We want the minimum direct gap of HfSiC2 (P3m1) to come to 1.07 eV, give or take 0.01 eV, and we look for the strain along [1-100] under uniaxial stress that does this. Each run is a PBEsol calculation in GPAW 26.7.0. We can only run the calculation at the following settings: -2.4, -1.6, -0.8 and 0 %.

We begin with 0 %, which gives 1.28 eV. With the first run at one end of the range giving too high a value, the search can only continue toward the other end. The next step is -1.6 %, which yields 1.13 eV. A straight line through the last two runs reaches the target at about -2.24 %. The nearest setting available is -2.4 %, and it gives 1.07 eV. That is within the tolerance, and the search ends here.